Using PBEsol in the unnamed plane-wave code, runs at several settings of pressure are made until the volume per atom of Ba2Zr3PbO9 (P4/mmm) lies within 0.040 Å³ of 14.484 Å³. The setting must be one of 0, 2.5, 5, 7.5 and 10 GPa, as no other runs are possible.

Run one is made at 2.5 GPa and gives 14.266 Å³.

Here the value is too low. It is known that pressure lowers the volume per atom, so 0 GPa is chosen next. The run gives 14.477 Å³. The search therefore ends here, after two runs, with a result close enough to 14.484 Å³.